We look for the share of S replaced by Te that brings the longitudinal speed of sound of BaS (rock salt) to 3.31 km/s within 0.05 km/s, calculating with PBEsol in Quantum ESPRESSO 7.5. Within this protocol, a run can be made at each of 0, 25, 50 and 100 %, and at no setting outside this list.

Starting at 0 %, the result is 4.33 km/s. The value obtained at the extreme setting used first is too high. This leaves only the settings on one side to be examined, beginning with 25 %, for which the calculation gives 3.98 km/s. A linear estimate from the last two points puts the target near 73 %, so the run is made at 50 %, the closest setting available, and gives 3.70 km/s. The last two runs, joined by a straight line, point to roughly 85 %. The closest setting that can be used is 100 %, and it yields 3.28 km/s. This value satisfies the tolerance, so the protocol stops at this point.